Problem: which of 15 crystals of 5 elements has a band gap of 1.66 eV, within 0.10 eV? The band gap is calculated for one candidate at a time with PBE in CP2K. Before these calculations, all structures were relaxed with a different method, PBEsol. The table gives the known mean atomic mass of the candidates.

```json
[
  {"candidate": "K8ZnHgAs2P2", "structure": "Pm", "mean atomic mass (u)": 56.5},
  {"candidate": "SrCaRuSnO6", "structure": "P4mm", "mean atomic mass (u)": 44.3},
  {"candidate": "TaNb3BiAsP2", "structure": "Pm", "mean atomic mass (u)": 100.7},
  {"candidate": "BaSr2TiCrO8", "structure": "R3m", "mean atomic mass (u)": 41.6},
  {"candidate": "CsLiTaNbO6", "structure": "R3m", "mean atomic mass (u)": 51.0},
  {"candidate": "Y3AgTeSeS3", "structure": "P-6", "mean atomic mass (u)": 75.3},
  {"candidate": "SiGeSnCO8", "structure": "Imm2", "mean atomic mass (u)": 30.0},
  {"candidate": "CsRbSn2Pb2O7", "structure": "P3", "mean atomic mass (u)": 75.6},
  {"candidate": "Ba2SrCaTi4O12", "structure": "I4/mmm", "mean atomic mass (u)": 39.3},
  {"candidate": "MgZnAl3GaO8", "structure": "R3m", "mean atomic mass (u)": 26.3},
  {"candidate": "Ba2Ca2ZnPd3O8", "structure": "P4/mmm", "mean atomic mass (u)": 54.2},
  {"candidate": "YSc3Ga3In2N9", "structure": "P31m", "mean atomic mass (u)": 43.8},
  {"candidate": "Ga2Sb2Te4SeS", "structure": "Imm2", "mean atomic mass (u)": 100.4},
  {"candidate": "NaLiMoSnO6", "structure": "R3", "mean atomic mass (u)": 34.1},
  {"candidate": "Li4TaNb2BiO12", "structure": "C2", "mean atomic mass (u)": 39.8}
]
```

Here we rely on earlier results for crystals of 5 elements, in which a higher mean atomic mass mostly goes together with a smaller band gap. To start, we take Ba2SrCaTi4O12, which gives 1.84 eV. Too high, then. Next is YSc3Ga3In2N9, whose mean atomic mass of 43.8 u is higher, and it yields 1.87 eV. Here the rule of thumb fails: YSc3Ga3In2N9 lies further from the target, so more than mean atomic mass matters. The search proceeds. To bring the value down, CsLiTaNbO6 is calculated (mean atomic mass 51.0 u, higher): 2.57 eV. For CsLiTaNbO6, the outcome runs against the tendency, so mean atomic mass does not account for everything. The search goes on. To bring the result down, the search picks a crystal with a higher mean atomic mass: Y3AgTeSeS3 (75.3 u). It gives 1.66 eV. Here we have found the crystal in question, and no further run is needed.